### The volume per atom of crystals that contain tin and the search for a target value

This section describes a search among 11 crystals that contain tin for a volume per atom of 15.8 Å³, allowing 0.6 Å³. Candidates are calculated one at a time with PW91 in SIESTA 5.4.2. As a guide, the following table lists the known mean atomic mass of each candidate.

```
candidate           mean atomic mass (u)
Sr2NbSnO6 (P4/mmm)                  48.3
SiSn (zinc blende)                  73.4
Ba2ZrSnO6 (P4/mmm)                  58.1
Cs2SnPbBr3Cl3 (Pm)                  93.8
HfSnO4 (Pnc2)                       60.2
LiPd2Sn (Heusler)                   84.6
Sn8Se5S3 (C2/m)                     90.0
Sn2SeS (R-3m)                       87.1
HfGeSn2O8 (Immm)                    51.4
GeSn3O8 (Pmmm)                      46.4
MgSnN2 (R3m)                        42.8
```

To guide the choice, we rely on earlier results for crystals that contain tin: in these, a higher mean atomic mass is mostly found together with a larger volume per atom.

Our first calculation is for MgSnN2, and the result is 14.8 Å³. The result lies below the target, and we therefore turn to a crystal with a higher mean atomic mass: GeSn3O8, whose mean atomic mass is 46.4 u. It gives 12.3 Å³. With GeSn3O8 the value moves away from the target, which shows that the mean atomic mass is not the only factor. We carry on with the search. We are below the target, so a crystal with a higher mean atomic mass comes next. For HfGeSn2O8, with 51.4 u, the value is 12.2 Å³. Here the rule of thumb fails, since HfGeSn2O8 lies further from the target than before. Other factors besides the mean atomic mass play a part, and the search continues. To raise the value, the next candidate is HfSnO4, with a higher mean atomic mass, namely 60.2 u. Its result is 12.5 Å³. Too low. Following the rule of thumb, we move to a higher mean atomic mass and calculate LiPd2Sn (84.6 u), which gives 16.2 Å³. This crystal therefore meets the target of 15.8 Å³ within the tolerance, and the search ends after five runs.